This search looks for the biaxial strain in the (001) plane at which the density of NbAs (I4_1md) equals 8.212 g/cm³, to within 0.020 g/cm³. All runs are done with PBEsol in GPAW 26.7.0. The available settings are -2, -1, 0, +1 and +2 %, and no others can be run.

The first setting is 0 %, and it gives 8.133 g/cm³. The current result is too low, and stretching a crystal usually lowers its density. The search therefore continues with −1 %, which gives 8.209 g/cm³. This result is close enough to the target, so no further run is needed.